The search asks which of 11 crystals that contain aluminium has a band gap of 1.5 eV, within 0.2 eV. The band gap is calculated with PBE in ABINIT, one candidate at a time. The geometries come from an earlier relaxation with PBEsol and were kept as they were for the present calculations. The known mean atomic masses of the candidates are given in the table that follows.

| candidate | structure | mean atomic mass (u) |
|---|---|---|
| ScAlIn2N4 | Pm | 45 |
| TaNbAl6 | P4/mmm | 54 |
| Al3SbAs2 | I-4m2 | 59 |
| Al2AsP | R3m | 40 |
| Al2GaInSbAsP2 | Pm | 62 |
| Al5GaSb6 | P3m1 | 78 |
| YSc2AlN4 | P1 | 33 |
| Al3As2P | I-4m2 | 44 |
| MgAl2O4 | spinel | 20 |
| Al2Si2O7 | C2/c | 20 |
| Al4P3N | P-43m | 27 |

Since earlier results for crystals that contain aluminium show that those with a higher mean atomic mass mostly have a smaller band gap, the mean atomic mass served as a guide in choosing the next candidate.

1. For Al2Si2O7, the first crystal tried, the result is 5.2 eV.
2. To bring the value down, the search turns to TaNbAl6, which has a higher mean atomic mass of 54 u. Its result is 0.0 eV.
3. A straight line through the last two results puts the target at a mean atomic mass of about 44 u. Of the candidates left, Al3As2P comes closest, with 44 u, and gives 1.5 eV.

This crystal is the one that was looked for, and the search stopped here.